Using SevenNet-0 in SevenNet, we calculate the maximum zone-centre phonon frequency without LO shift of 12 crystals that contain calcium one at a time until one comes to 248 cm⁻¹, within 20 cm⁻¹. The following table summarises what earlier calculations tell us about the bulk modulus of each candidate.

| candidate | structure | bulk modulus (GPa) |
|---|---|---|
| Ca4HfO6 | R-3c | 86.1 |
| Ba2Ca2Zn3HgO8 | P4/mmm | 76.4 |
| CaTiBePb2 | P4/nmm | 57.5 |
| SrCaNF | R3m | 59.4 |
| Ca2Hg3Si | R-3m | 43.1 |
| BaCaSn2O6 | P4/mmm | 137.7 |
| Ca2SO | P4/mmm | 67.2 |
| SrCaCo8Sn4 | I422 | 81.6 |
| Ca2SbF | P4/mmm | 43.1 |
| CaZrO2F2 | R3m | 124.1 |
| CaHgC2O6 | R-3 | 76.2 |
| Ca3SnO | Pm-3m | 53.5 |

For crystals that contain calcium, earlier results suggest that the maximum zone-centre phonon frequency without LO shift is mostly higher where the bulk modulus is higher. We let this guide the search.

The first candidate is Ca4HfO6, and its maximum zone-centre phonon frequency without LO shift comes out as 663 cm⁻¹. The value is too high. Ca3SnO has a lower bulk modulus, namely 53.5 GPa, so it comes next, giving 236 cm⁻¹. With this result inside the tolerance, the search has found its crystal after two runs.